This search goes through 12 crystals of three elements to find one whose maximum zone-centre phonon frequency without LO shift is 675 cm⁻¹, within 30 cm⁻¹. Candidates are run one at a time with PBE in VASP 6.6.1.

For each candidate, the volume per atom is already available from earlier calculations. The values are as follows.

| candidate | volume per atom (Å³) |
|---|---|
| YGaO3 (P3m1) | 13.27 |
| ZrTaGe2 (R-3m) | 19.28 |
| Cs2IF (R-3m) | 41.86 |
| CsK3Cl4 (Pm-3m) | 36.19 |
| CsLiS (P6_3/mmc) | 28.26 |
| Zn5TeS4 (I-4m2) | 21.89 |
| Ti3AuC (Pm-3m) | 14.62 |
| Al5AsP4 (I-4m2) | 21.37 |
| Mg5Zn2O7 (I4/mmm) | 9.77 |
| AlBO3 (R-3c) | 8.15 |
| Si5SnC6 (P31m) | 11.32 |
| ZrCoP (half-Heusler) | 15.44 |

In earlier results for crystals of three elements, the maximum zone-centre phonon frequency without LO shift has mostly been lower where the volume per atom is larger, so the volume per atom serves as a guide for picking candidates. First up is AlBO3, with a result of 1223 cm⁻¹. Since the value is too high, we pick Zn5TeS4, whose volume per atom is larger at 21.89 Å³. The calculation gives 308 cm⁻¹. From a straight line through the last two points, the target should lie near a volume per atom of 16.38 Å³. Among the remaining candidates, ZrCoP (15.44 Å³) is closest, and it yields 288 cm⁻¹. With ZrCoP, the value moved away from the target instead of toward it. The volume per atom alone does not decide the outcome, and we continue. Since the value is too low, we pick Si5SnC6, whose volume per atom is smaller at 11.32 Å³. The calculation gives 848 cm⁻¹. A linear estimate based on the last two results points to a volume per atom of about 12.59 Å³. The nearest candidate still available is YGaO3, with 13.27 Å³. It gives 666 cm⁻¹. Since this matches 675 cm⁻¹ within the tolerance, the search ends with this crystal.